This search looks for the share of O replaced by S that gives Li2SnO3 (Cmc2_1) a volume per atom of 19.4 Å³, allowing 0.5 Å³. All runs are done in MACE 0.3.16 with MACE-MPA-0+D3(BJ). For this search, runs are limited to 0, 16.7, 66.7, 83.3 and 100 %.

A first calculation at 66.7 % gives 17.8 Å³. Since the value is too low and its dependence on the setting is not yet known, a second run is made at 83.3 %. It gives 19.5 Å³. This is within the tolerance of the target, and the search stops after two runs.